For LiBC (P6_3/mmc), the thickness of a film with (11-20) faces is sought that gives a band gap of 1.05 eV, with a tolerance of 0.05 eV. All runs use PBE in VASP. The protocol allows calculations at 4.1, 5.5, 6.9 and 8.2 Å and at no intermediate or further settings.

At 5.5 Å the first result is 0.81 eV. With the result below the target and only one point available, a probe at 8.2 Å follows and yields 1.22 eV. Bracket: 5.5 Å to 8.2 Å. Next run at 6.9 Å, within the bracket: 1.08 eV. This is within the tolerance, and the search ends.